Picking a crystal by ionisation energy from films with (100) faces that contain sulfur

Aim: find which of 12 films with (100) faces that contain sulfur reaches an ionisation energy of 5.68 eV, give or take 0.06 eV. Method PBE, program VASP, one crystal at a time. For each candidate the band gap is already known from earlier calculations, as follows.

| candidate | crystal structure | film | band gap (eV) |
|---|---|---|---|
| LaLuS3(100) | P2_1/m | 13.7 Å | 2.19 |
| Mg5TeSe3S(100) | Imm2 | 4.3 Å | 2.49 |
| LaAgSO(100) | P4/nmm | 16.4 Å | 1.12 |
| CsRbGa2S4(100) | C2 | 7.1 Å | 2.89 |
| Ag2S(100) | Cmcm | 4.6 Å | 2.23 |
| MgCd4TeS4(100) | I-4m2 | 8.6 Å | 1.14 |
| MnCdS2(100) | Pmn2_1 | 8.2 Å | 0.81 |
| Ga2SeS2(100) | Imm2 | 3.7 Å | 2.46 |
| Cd3TeSeS(100) | Imm2 | 8.9 Å | 1.16 |
| LaCuSO(100) | P4/nmm | 4.0 Å | 1.34 |
| Rb2S3(100) | Cmc2_1 | 11.3 Å | 1.39 |
| Cd2SeS(100) | Pmn2_1 | 8.6 Å | 1.51 |

Earlier results for films with (100) faces that contain sulfur show that those with a larger band gap mostly have a higher ionisation energy. I use this to choose the next candidate. The first crystal I calculate is Rb2S3(100), with an ionisation energy of 4.43 eV. That is below the target. I move to a larger band gap and take Ga2SeS2(100) (2.46 eV), which gives 6.07 eV. Too high, so next a crystal with a smaller band gap: LaLuS3(100), at 2.19 eV. It gives 5.57 eV. A straight line through the last two results puts the target at a band gap of about 2.25 eV. Of the candidates left, Ag2S(100) is nearest (2.23 eV), and it gives 5.67 eV. That is the one. I stop here.